In this example we search 9 films that contain boron for one with an ionisation energy of 5.219 eV, within 0.070 eV. Each candidate's ionisation energy is calculated in turn with PBE in VASP 6.6.1. The crystal structures used here had already been relaxed with PBEsol, which is a different method.

The table below lists the band gap of each candidate, taken from earlier calculations.

```
candidate         crystal structure                    film  band gap (eV)
AlBN2(100)                   Pmn2_1                   7.1 Å            2.9
Ca2ZrGeB2P2(100)                  –  8 Å, Zr at the surface            0.3
AlBP2(11-20)                   P3m1                  13.9 Å            0.4
BN(11-20)                  wurtzite                   5.1 Å            3.9
Al2B3As5(11-20)                 R3m                   7.2 Å            0.6
Al2B3N5(100)                     C2                  12.5 Å            3.5
RbBSe3(010)                  P2_1/c                  12.3 Å            1.7
CsBSe3(001)                  P2_1/c                  11.8 Å            1.6
Al2B3SbN6(11-20)                  –  8 Å, Sb at the surface            2.6
```

We can use earlier results for films that contain boron here: those with a larger band gap mostly have a higher ionisation energy, so this guides the choice.

Our first calculation is for Al2B3N5(100), and it gives 5.603 eV.

Since the value is too high, we look for a smaller band gap. AlBN2(100) has 2.9 eV, and its result is 5.251 eV.

The result is near enough to 5.219 eV, and this crystal is the one we wanted.